To determine which of 16 crystals that contain silicon has a quasiparticle mass enhancement of 1.15 (tolerance 0.01), successive PBEsol+DMFT calculations were performed in w2dynamics 1.1.5 on the bands of Quantum ESPRESSO 7.5, one candidate at a time. All calculations were carried out on structures relaxed beforehand with r2SCAN. The calculations assume a paramagnet at 600 K.

Values of maximum lasting d-shell moment for each candidate, taken from earlier calculations, are listed below.

| candidate | max. lasting moment of a d shell (μB) |
|---|---|
| Ni5SiAs (P4/mmm) | 0.06 |
| HfV2SiC4 (P3m1) | 0.31 |
| RuSi2 (P4/mmm) | 0.05 |
| VCo2Si2 (I4/mmm) | 0.74 |
| Mo2Si (P-31m) | 0.07 |
| Nb2V2Si4As3P (I4mm) | 0.13 |
| Ni2PtSi4 (R-3m) | 0.00 |
| Ti2VSiC4 (P3m1) | 0.24 |
| MoSi3C4 (P3m1) | 0.15 |
| TiTa3Si2 (Fmm2) | 0.08 |
| Mo3Si (Pm-3n) | 0.00 |
| Ti2TaSi6 (C222) | 0.09 |
| V3MoSi2 (Fmm2) | 0.30 |
| NiIrSi4 (P4/mmm) | 0.00 |
| VWSiC (Pmm2) | 0.21 |
| HfMoSi (Ima2) | 0.12 |

In previous work on crystals that contain silicon, crystals with a larger maximum lasting d-shell moment were found for the most part to have a larger quasiparticle mass enhancement. This observation informed the order in which candidates were examined. The initial candidate was RuSi2, whose quasiparticle mass enhancement came out at 1.08. With the result below the target, the search moved to MoSi3C4, whose maximum lasting d-shell moment is larger at 0.15 μB, and obtained 1.13. Fitting a straight line to the last two results suggests a maximum lasting d-shell moment of roughly 0.19 μB. VWSiC, at 0.21 μB, is the closest of the candidates left and gave 1.16. As the value lies within the tolerance, this is the crystal sought, found after three runs.